# The mean nearest-neighbour distance of YScO3 (R-3c) as a function of pressure

I looked for the pressure at which YScO3 (R-3c) has a mean nearest-neighbour distance of 2.005 Å, allowing 0.001 Å either way, and used PBE in VASP for every run. The settings are limited to 0, 2.5, 5 and 10 GPa, so any run has to use one of them.

The first run, at 0 GPa, gave 2.030 Å. At this point the result was too high. It is known that pressure usually brings the atoms closer together, and that told me which side to search on. The next setting was 5 GPa, with a result of 2.017 Å. Following a straight line through the last two runs leads to about 9.6 GPa. The nearest available setting, 10 GPa, gave 2.005 Å. Since this lies within the tolerance, no further runs were needed. The search took three runs in total.